Which of 12 crystals that contain sulfur has a band gap of 2.0 eV, within 0.1 eV? The band gap is calculated with PBEsol in GPAW 26.7.0, one candidate at a time. The table below gives the formation energy of every candidate. These values come from earlier calculations.

| candidate | formation energy (eV/atom) |
|---|---|
| Ge5Te2Se2S (P1) | -0.1752 |
| KMnAgS2 (I-4m2) | -0.5940 |
| Sn4TeSeS2 (C2/m) | -0.3961 |
| Sn5Se3S2 (C2/m) | -0.4473 |
| RbKS3 (Cmc2_1) | -0.8439 |
| CdPb2Se2S (Immm) | -0.5088 |
| ZrHfS4 (Pmmn) | -1.3989 |
| Cs6ZnSnS6 (Cm) | -1.0842 |
| CuAgHgSnS4 (I-4) | -0.3047 |
| Mg8Se3S5 (P3m1) | -1.3386 |
| BeHgS2 (P3m1) | -0.5215 |
| Mg3ZnS2O2 (Cmmm) | -1.5154 |

The choice follows a trend seen in earlier results for crystals that contain sulfur. Those with a higher formation energy mostly have a smaller band gap.

KMnAgS2 is calculated first. It gives 0.6 eV.

The value falls short of the target. A lower formation energy is called for. Mg8Se3S5 has -1.3386 eV/atom and gives 2.6 eV.

The last two results suggest, on a straight line, a formation energy of about -1.1152 eV/atom. So Cs6ZnSnS6 comes next, with -1.0842 eV/atom. It gives 1.9 eV.

This is the crystal that was sought.